Setting the volume per atom of AlGaIn2O6 (R3) by biaxial strain in the (11-20) plane

The volume per atom of AlGaIn2O6 (R3) depends on the biaxial strain in the (11-20) plane. Target: 11.13 Å³, tolerance 0.02 Å³. Each run is a PBEsol calculation in VASP. We can run at 0, +1, +2 and +3 % and at no other setting.

Run 1 at 0 % gives 10.87 Å³. The value so far is too low. Since stretching a crystal usually gives it more volume, the next setting is +1 %. It gives 11.00 Å³.

A linear estimate puts the target near +2.0 %. The run at +2 %, the nearest available, gives 11.12 Å³. This is within the tolerance. The search ends after three runs.